The question was which of 11 crystals that contain sulfur reaches a density of 7.87 g/cm³ within 0.04 g/cm³, and we answered it by calculating one candidate at a time with PBEsol+D3(BJ) in GPAW. We already had the mean atomic mass of each candidate, listed here.

| candidate | structure | mean atomic mass (u) |
|---|---|---|
| Zn2CdSeS2 | P3m1 | 64.38 |
| Sr2TeS | P4/mmm | 83.72 |
| Zn3BeS4 | P3m1 | 41.67 |
| MgCdSeS | Pmm2 | 61.94 |
| Hg4SeS3 | P-43m | 122.19 |
| Cd4SeS3 | P-43m | 78.10 |
| NaInS2 | R-3m | 50.48 |
| GaInS2 | R3m | 62.17 |
| Sr4TeS3 | Pm-3m | 71.78 |
| Zn4SeS3 | P-43m | 54.58 |
| Zn2SeS | P-4m2 | 60.45 |

In earlier results for crystals that contain sulfur, the density was mostly higher where the mean atomic mass was higher. The search uses this as a guide. We started with MgCdSeS, which gives 4.20 g/cm³. The value is below the target, and the next candidate therefore has a higher mean atomic mass. For Hg4SeS3, with 122.19 u, the result is 7.90 g/cm³. This lies within the tolerance around the target of 7.87 g/cm³, so this crystal is the one sought, found after two runs.